Among 9 crystals of two elements, one is sought whose shear modulus equals 212 GPa to within 2 GPa. Calculations with PBEsol in VASP 6.6.1 are made for a single candidate at a time.

The volume per atom of each candidate is known from earlier calculations and is listed below.

| candidate | structure | volume per atom (Å³) |
|---|---|---|
| AgPb | P4/mmm | 22.87 |
| SrO | zinc blende | 21.41 |
| CoTe | NiAs type | 16.71 |
| CsBi | P4/mmm | 38.01 |
| Si7C | Pmm2 | 17.15 |
| NbB | Cmcm | 11.21 |
| BiSb | R3m | 32.27 |
| CaLa3 | Cu3Au type | 35.23 |
| CaGe | Cmcm | 24.03 |

Among crystals of two elements, a larger volume per atom has mostly gone with a lower shear modulus in earlier results. This trend is used to choose which candidate to try.

The search starts with AgPb, which gives 8 GPa. With the value below the target, a candidate with a smaller volume per atom is needed, and NbB (11.21 Å³) gives 213 GPa. That matches the target of 212 GPa to within tolerance, so this crystal is the one sought, found after two runs.